Which of the 12 crystals that contain copper has an elastic constant C33 of 149.81 GPa, within 5.00 GPa, is found by calculating candidates in turn with PET-MAD-S 1.6 in UPET.

Earlier calculations give the formation energy for each candidate, as listed below.

| candidate | structure | formation energy (eV/atom) |
|---|---|---|
| GaCuSe2 | I-42d | -0.5783 |
| InCuSe2 | R3m | -0.5064 |
| AlCuAg | P3m1 | 0.0056 |
| Nb2CuAuSi4 | P-4m2 | -0.3595 |
| CuGeAsS | R3m | -0.2723 |
| ThCu2Si2 | P4/nmm | -0.5375 |
| LiCuIBr | R3m | -0.9562 |
| YHfCu2Si4 | P4mm | -0.4641 |
| GaCuS2 | I-42d | -0.7401 |
| CuAu2Sn3 | P6_3/mcm | -0.0565 |
| InCuSe2 | P-4m2 | -0.5545 |
| In2CuAsS2 | I-4m2 | -0.5392 |

The choice is guided by earlier results for crystals that contain copper: in these, a higher formation energy mostly comes with a higher elastic constant C33.

1. In2CuAsS2 is calculated first and gives 81.55 GPa.
2. The last result is too low, so the next candidate has a higher formation energy: CuGeAsS, with -0.2723 eV/atom. It gives 145.78 GPa.

This crystal meets the target 149.81 GPa within the tolerance, so it is the one sought. The search ends after two runs.